## Crystals of three elements: search for a set maximum atomic spin moment

Among 12 crystals of three elements, a crystal with a maximum atomic spin moment of 1.7 μB, within 0.1 μB, was sought. Candidates were calculated one after another with PBE in Quantum ESPRESSO 7.5. Values of the mean nearest-neighbour distance, taken from earlier calculations, were available for all candidates and are listed below.

```
candidate         structure  mean nearest-neighbour distance (Å)
TiFeCo2             Heusler                               2.5239
NiCuF4                 Cmmm                               2.0094
Ca3Ru2O7             I4/mmm                               2.0744
LaFe4As12              Im-3                               2.4149
ZnCuO2                 Ima2                               1.9614
KVH3       cubic perovskite                               2.1045
FePdRh2                P4mm                               2.6555
Mn3Al3Ir2             P-6m2                               2.5109
V2SeS                 P-6m2                               2.4888
CdFe2O4              spinel                               2.0794
ZnCuF4               I4/mcm                               1.9764
Zn3Cu2O5                R3m                               1.9741
```

The choice of candidates followed earlier results for crystals of three elements, in which a larger mean nearest-neighbour distance mostly came with a larger maximum atomic spin moment. The first candidate, CdFe2O4, gave a maximum atomic spin moment of 3.9 μB. A result that high called for a smaller mean nearest-neighbour distance. The next candidate, Zn3Cu2O5, with a mean nearest-neighbour distance of 1.9741 Å, gave 0.0 μB. A linear estimate through the last two results suggested a mean nearest-neighbour distance near 2.0200 Å. The nearest remaining candidate, NiCuF4 at 2.0094 Å, yielded 1.6 μB. This crystal was the one sought, and no further candidates were examined.